Among 12 crystals with the Heusler structure that contain nickel, the aim is one with a lattice parameter a of 5.92 Å, give or take 0.02 Å. The lattice parameter a is calculated with SevenNet-0 in SevenNet for one candidate after another. Already on hand for all candidates is the mean atomic mass, given below.

| candidate | mean atomic mass (u) |
|---|---|
| TiAlNi2 | 48.06 |
| CoNi2Rh | 69.81 |
| TiNi2Sb | 71.75 |
| HfNi2Sb | 104.41 |
| VNi2Sn | 71.76 |
| ZrTiNi2 | 64.12 |
| ScNi2Sb | 71.03 |
| ZrNi2Sb | 82.59 |
| Ni2CuSi | 52.25 |
| Ni2AuSn | 108.27 |
| LiGa2Ni | 51.27 |
| MnGaNi2 | 60.51 |

Previous results offer a hint for crystals with the Heusler structure that contain nickel: where the mean atomic mass is higher, the lattice parameter a is mostly larger too.

Starting with VNi2Sn, the calculation gives 6.04 Å. Above the target, then. Next in line is ZrTiNi2, chosen for its lower mean atomic mass of 64.12 u, and it gives 6.24 Å. The rule of thumb fails for ZrTiNi2, whose result moves away from the target. Something besides mean atomic mass matters, so more candidates follow. Since the value is above the target, TiAlNi2 follows, its mean atomic mass of 48.06 u being lower. It returns 5.89 Å. A straight line through the last two results puts the target at a mean atomic mass of about 49.44 u. Of the candidates left, LiGa2Ni comes nearest (51.27 u), and it gives 5.92 Å. The search stops at LiGa2Ni, whose value of 5.92 Å meets the target.